Here we look for a pressure that brings the density of TaCr5N6 (P-6m2) to 8.770 g/cm³. The tolerance is 0.020 g/cm³. The runs use PET-OMAD-S in UPET. Only a fixed set of settings can be run: 0, 3, 6 and 12 GPa.

Our first setting is 0 GPa. It gives 8.678 g/cm³.

The last value was too low. Since pressure raises the density, the right move is toward 3 GPa. The result there is 8.759 g/cm³.

The search ends here, after two runs, since this result meets the target within the tolerance.